The task is to find, among 14 crystals of four elements, one with a formation energy of -0.28 eV/atom, to within 0.06 eV/atom. Each candidate is calculated separately with PBEsol in the unnamed plane-wave code.

Earlier calculations give the mean nearest-neighbour distance for every candidate, as listed below.

```
candidate           mean nearest-neighbour distance (Å)
InNi2SbO6 (R3)                                   2.0174
Al2GaInN4 (P3m1)                                 1.9321
ZrHf5CN5 (Cm)                                    2.2449
MnAlFeCo (F-43m)                                 2.4304
InAgTeO (P3m1)                                   2.3554
YGaCO (P6_3mc)                                   2.0521
MgCdHg3Te5 (Imm2)                                2.8061
NaYAu5Ir5 (Cmm2)                                 2.6649
Mg4CdSe2S3 (R3m)                                 2.4753
MgHfTiO5 (Amm2)                                  1.9531
La2InNiSb4 (P-4m2)                               2.9961
Hf3Ti4TaSi8 (Pm)                                 2.5051
TiAl2NiCu4 (Pmmm)                                2.5579
CrCo2Pd3O6 (C2/m)                                1.9213
```

For crystals of four elements, previous results suggest a simple guide: where the mean nearest-neighbour distance is larger, the formation energy is mostly higher as well. The candidates are picked with this in mind. The search starts with InNi2SbO6, which gives -1.19 eV/atom. That is too low, so the next candidate has a larger mean nearest-neighbour distance: MnAlFeCo, with 2.4304 Å. It gives -0.26 eV/atom. This is close enough to -0.28 eV/atom, so this crystal is the answer to the search.